Here the task is to find, among 13 films with (001) faces that contain oxygen, a crystal with a band gap of 3.66 eV, within 0.10 eV. The band gap is calculated in CP2K with LDA, candidate by candidate. The mean nearest-neighbour distance of every candidate is known from previous calculations and is collected in the following table.

| candidate | crystal structure | film | mean nearest-neighbour distance (Å) |
|---|---|---|---|
| KSClO3(001) | – | 7 Å, S at the surface | 1.7487 |
| CaMoO4(001) | I4_1/a | 5.7 Å | 1.8595 |
| CdO(001) | rock salt | 7.1 Å | 2.3281 |
| ZrTiO4(001) | P2/c | 7.7 Å | 1.9173 |
| BiPO4(001) | Cmcm | 10.8 Å | 1.6663 |
| AlGaO3(001) | C2/m | 11.1 Å | 1.7735 |
| Ti2SO3(001) | – | 9 Å, S at the surface | 1.8862 |
| CaMgZnO3(001) | – | 9 Å, Ca at the surface | 2.0959 |
| Mg2ZnO3(001) | – | 9 Å, Mg at the surface | 2.0282 |
| GeO2(001) | rutile | 4.3 Å | 1.7555 |
| NaSbO2(001) | C2/c | 8.7 Å | 2.0535 |
| MgZnCuO3(001) | – | 9 Å, Cu at the surface | 2.0140 |
| Ti2SeO3(001) | – | 9 Å, Se at the surface | 1.9048 |

For films with (001) faces that contain oxygen, previous results indicate that the band gap is mostly smaller where the mean nearest-neighbour distance is larger. The search uses this to select candidates. The first candidate is CaMgZnO3(001), whose band gap comes out as 1.43 eV. Since the value is too low, KSClO3(001) is chosen next for its smaller mean nearest-neighbour distance of 1.7487 Å. It yields 2.18 eV. This is too low, so a crystal with a smaller mean nearest-neighbour distance comes next: BiPO4(001), with a mean nearest-neighbour distance of 1.6663 Å. It gives 3.63 eV. With this result the search is complete after three runs, and this crystal is the one sought.